Using VASP 6.6.1 with SCAN, we change the pressure for Li2AuSn (F-43m) until its lattice parameter a lies within 0.0080 Å of 6.3752 Å. Only 0, 1.5, 3, 4.5 and 6 GPa are available as settings for the runs.

We start at 0 GPa and obtain 6.3979 Å. The value so far is too high. Since pressure usually shortens the lattice parameters, the next setting is 3 GPa, which gives 6.3186 Å. The linear estimate from the last two runs is about 0.9 GPa, so the next run is at 1.5 GPa, the closest available setting: 6.3560 Å. The target 6.3752 Å is bracketed by the neighbouring settings 0 GPa and 1.5 GPa, but neither result is close enough, so the search stops without a hit. 1.5 GPa is closest at 6.3560 Å. Interpolating linearly yields about 0.8 GPa.